The question is which of 11 point defects in crystals that contain titanium has a defect formation energy of 1.61 eV, to within 0.20 eV. We answer it with PET-OMat-S calculations in UPET, one candidate at a time. Earlier calculations provide the outward shift of the neighbours for every candidate, as the following table shows.

| candidate | crystal structure | defect | mean outward shift of neighbours (Å) |
|---|---|---|---|
| TiTaNb2C4 | P2/m | Ta vacancy, cell of 31 atoms | 0.04 |
| Hf3TiSe8 | – | Ti-on-Hf antisite, sheet, cell of 36 atoms | -0.08 |
| Ti4As3 | I-43d | Ti-on-As antisite, cell of 28 atoms | 0.09 |
| Ti2SiGe | Pmmm | Si-on-Ti antisite (site 2 of 2), cell of 32 atoms | 0.01 |
| Ti3CrN4 | P4/mmm | Cr-on-Ti antisite (site 2 of 2), cell of 32 atoms | -0.02 |
| TiCoNi2Si2 | Pmc2_1 | Co vacancy, cell of 23 atoms | 0.00 |
| TiTa3C4 | Pmmm | Ti-on-Ta antisite (site 1 of 2), cell of 32 atoms | -0.01 |
| Ti2CO | R-3m | Ti vacancy, cell of 27 atoms | 0.09 |
| TiH2 | fluorite | H vacancy, cell of 47 atoms | -0.04 |
| TiPBr | – | P-on-Ti antisite, sheet, cell of 36 atoms | 0.07 |
| Hf2TiWC4 | C2/m | Ti-on-Hf antisite, cell of 32 atoms | -0.04 |

We rely on earlier results for point defects in crystals that contain titanium, in which a larger outward shift of the neighbours mostly accompanies a higher defect formation energy, to select among the candidates. Starting with the Ti-on-Hf antisite in Hf2TiWC4, we find a defect formation energy of 0.29 eV. To bring the value up, we select the Co vacancy in TiCoNi2Si2, whose outward shift of the neighbours of 0.00 Å is larger, and obtain 1.42 eV. This crystal is the one sought, and the search ends.